## Screening of films with (010) faces that contain arsenic for a target ionisation energy

Among 9 films with (010) faces that contain arsenic, a crystal with an ionisation energy of 5.13 eV, within 0.04 eV, is sought. Candidates are calculated one after the other with LDA in GPAW. Relaxation of the crystal structures was carried out earlier with r2SCAN.

The band gap of each candidate, as known from earlier calculations, is listed in the following table.

| candidate | crystal structure | film | band gap (eV) |
|---|---|---|---|
| AlIn2AsP2(010) | Cm | 10.3 Å | 1.019 |
| AlGa4As5(010) | Cm | 4.0 Å | 1.688 |
| AlIn2As3(010) | Imm2 | 18.9 Å | 0.568 |
| GaIn2SbAs2(010) | Imm2 | 6.4 Å | 0.266 |
| Al2Ga2AsP3(010) | Cm | 9.8 Å | 0.909 |
| Ga2InAsP2(010) | Cm | 8.0 Å | 1.164 |
| Al2GaAsP2(010) | Imm2 | 7.8 Å | 1.154 |
| GaIn2AsP2(010) | Cc | 18.5 Å | 0.776 |
| Ga3In3Sb2As4(010) | Cm | 12.8 Å | 0.478 |

In choosing candidates, use is made of earlier results for films with (010) faces that contain arsenic, in which a higher ionisation energy was mostly found where the band gap was larger.

A first calculation was made for GaIn2SbAs2(010), giving 4.69 eV. To bring the result up, a candidate with a larger band gap is needed. The next calculation is for GaIn2AsP2(010), with a band gap of 0.776 eV, and gives 5.28 eV. According to a straight line through the last two results, a band gap of about 0.646 eV is needed. The nearest remaining candidate, AlIn2As3(010) (0.568 eV), gave 5.12 eV. The target of 5.13 eV is met by this crystal, so the search is ended here.